Searching crystals of space group Imm2 for a given volume per atom

Using Quantum ESPRESSO with PBE, the volume per atom is calculated for one of 11 crystals of space group Imm2 after another, until one comes within 1.0 Å³ of 28.8 Å³.

The mean atomic mass of each candidate is already known and listed below.

```
candidate   mean atomic mass (u)
Al3As2P                    43.63
In3SbAsP                   95.35
MgCd2Te2S                  89.40
Hg3Te2Se                  155.99
In5SbP4                    81.98
Ga3Sb2As                   87.94
LuAlGaN3                   52.28
ZrTiNbN3                   45.67
MgCd4Te5                  111.19
Na2LiAg2F5                 36.37
AlGa3InN5                  42.10
```

Among crystals of space group Imm2, a higher mean atomic mass has mostly gone with a larger volume per atom in earlier results. That is a useful guide for picking the next candidate. The first candidate is In3SbAsP, and its volume per atom comes out as 30.6 Å³. Since the result is above the target, a crystal with a lower mean atomic mass comes next. MgCd2Te2S, at 89.40 u, gives 31.7 Å³. MgCd2Te2S breaks the rule of thumb, moving away from the target. So the mean atomic mass is only a rough guide, and the search goes on from here. Since the result is above the target, a crystal with a lower mean atomic mass comes next. In5SbP4, at 81.98 u, gives 28.3 Å³. This crystal is within the tolerance, and the search is complete.